### Tuning the volume per atom of TaCo3 (Cu3Au type) by strain along [111] under uniaxial stress

To find the strain along [111] under uniaxial stress at which TaCo3 (Cu3Au type) had a volume per atom of 11.50 Å³, within 0.02 Å³, a series of r2SCAN calculations was run in VASP 6.6.1. Only the settings -3, -1.5, 0, +1.5 and +3 % were available for the runs.

The first run, at 0 %, gave 11.69 Å³.
The result up to this point had been too high. As stretching a crystal usually gives it more volume, -3 % lay on the side that should correct this, and it gave 11.50 Å³.
The result lay within the tolerance of the target, so the search for 11.50 Å³ was complete after two runs.